## Finding the pressure at which LuNbO4 (P-4m2) has the desired minimum direct gap

At what pressure does the minimum direct gap of LuNbO4 (P-4m2) reach 1.883 eV, within 0.007 eV? This is determined by calculations with PBEsol in FLEUR. Only the settings 0, 5, 10 and 20 GPa are available for runs.

The initial run at 5 GPa gives a value of 1.908 eV.

This is too high. One run does not show which direction to take, so a second run is made at 10 GPa. It gives 1.878 eV. Since this is within the tolerance, the search is closed, having taken two runs in total.